We search 12 films that contain yttrium for one with an ionisation energy of 3.424 eV to within 0.100 eV. Candidates are calculated one after another using PBE in CP2K 2026.2. The crystal structures had been relaxed with PBEsol before these calculations.

The table below lists the band gap of the candidates, as obtained in earlier calculations.

| candidate | crystal structure | film | band gap (eV) |
|---|---|---|---|
| YGaO3(001) | C2/m | 12.0 Å | 1.90 |
| NaYSO(11-20) | P3m1 | 6.4 Å | 2.58 |
| KY2AgO4(010) | C2/m | 6.8 Å | 2.61 |
| YNbO4(001) | P2_1 | 5.3 Å | 2.42 |
| YScAl2N4(11-20) | R-3m | 7.8 Å | 0.78 |
| YSc3InN5(110) | I4mm | 4.6 Å | 0.88 |
| Y2ScGaN4(11-20) | R3m | 6.6 Å | 1.37 |
| YSc4N5(110) | I4/m | 5.1 Å | 1.14 |
| YNbSN2(11-20) | P-6m2 | 3.6 Å | 1.39 |
| Y2Si3N4O3(100) | P-42_1m | 7.6 Å | 1.38 |
| YAlO3(11-20) | R-3c | 10.5 Å | 4.15 |
| YAl2N3(110) | Cmc2_1 | 10.0 Å | 2.09 |

In films that contain yttrium, as earlier results show, those with a larger band gap mostly also have a higher ionisation energy. The search is directed accordingly. The search begins with Y2Si3N4O3(100). Its ionisation energy is 4.417 eV. With the result above the target, we continue with YScAl2N4(11-20), whose band gap is smaller at 0.78 eV. It gives 3.391 eV. This crystal is therefore the one that was sought, and the search ends after two runs.